Aim: to find the biaxial strain in the (0001) plane at which the strain normal to the plane of WSeS (P-6m2) reaches 0.241 %, within 0.040 %. Method: r2SCAN+D3(BJ) calculations in GPAW 26.7.0. No setting other than -1, -0.5, +0.5 and +1 % can be used in the runs.

Starting at +0.5 %, the calculation yields -0.164 %. At this stage the result is too low, and a crystal that is stretched in a plane usually gets thinner across it. Setting -0.5 % is therefore run next. It gives 0.225 %. This meets the target of 0.241 % within the tolerance, and the search stops here.